Let us find the thickness of a hydrogen-capped film with (110) faces at which SiC (zinc blende) reaches an electron affinity of 3.40 eV, to within 0.02 eV. We try settings one at a time, calculating each with VASP at the PBE level. Keep in mind that results can be obtained for 4.6, 9.3, 13.9 and 18.6 Å only, so those are the settings we can check.

At 9.3 Å, the first calculation gives 3.07 eV. Since the result is too low and one point says nothing about the trend, we also try 4.6 Å. This gives 2.52 eV. We went the wrong way. Switching to 18.6 Å, on the opposite side, gives 3.45 eV. With the target between the values at 9.3 Å and 18.6 Å, we choose 13.9 Å next. This gives 3.39 eV. The result falls within the tolerance, so the search is finished after four runs.